We want the biaxial strain in the (10-10) plane at which TiWC (P3m1) has an in-plane stress of 7.354 GPa, give or take 0.800 GPa. To find it we run SevenNet-0 calculations with SevenNet 0.13.0. Now, runs can be done at -2, -1, +1 and +2 %, but not at any other setting.

Our opening run at −2 % yields −8.314 GPa. What we have so far is too low. Physics helps here: more stretching needs more tensile stress. Following that, the next setting is +1 %, and it gives 3.924 GPa. Drawing a straight line through the last two points puts the target near +1.8 %, so we go to +2 %, the closest available setting, and get 7.670 GPa. That result is within the tolerance, and the search ends.